## Band gap of Cu2HgGeS4 (I-42m) as a function of strain along [110] under uniaxial stress

Calculations with r2SCAN in GPAW were used to find the strain along [110] under uniaxial stress that brings the band gap of Cu2HgGeS4 (I-42m) to 0.21 eV within 0.01 eV. Calculations are available only at 0, +0.75, +1.5 and +2.25 %.

The search starts at 0 %, with a result of 0.32 eV.

A value that is too high at the very end of the range leaves only the settings on one side to be tried, and the search accordingly moved to +0.75 %, where the result was 0.28 eV.

From a straight line through the previous two runs, the target is expected at about +2.06 %. The next run was therefore made at +2.25 % and gives 0.21 eV.

This meets the target within the tolerance, so the search terminates.